We calculate the lattice parameter b of Ga5In3C6 (Pm) with PBEsol in VASP at several values of the share of Ga replaced by Tl, and stop when it reaches 3.77 Å within 0.02 Å. At present the workflow accepts just the settings 0, 20, 60, 80 and 100 %.

The first run, at 60 %, gives 3.65 Å. Too low so far. To learn which way to go, we add a run at 20 %, which gives 3.49 Å. The last step goes the wrong way, so we turn to 80 %, on the other side. It gives 3.72 Å. By a linear estimate, the target lies at about 93 %. The run at 100 %, the nearest available setting, gives 3.78 Å. That meets the tolerance, and the search for 3.77 Å ends here.

The table below lists all runs described above, in the order in which we made them.

| share replaced (%) | b (Å) |
|---|---|
| 60 | 3.65 |
| 20 | 3.49 |
| 80 | 3.72 |
| 100 | 3.78 |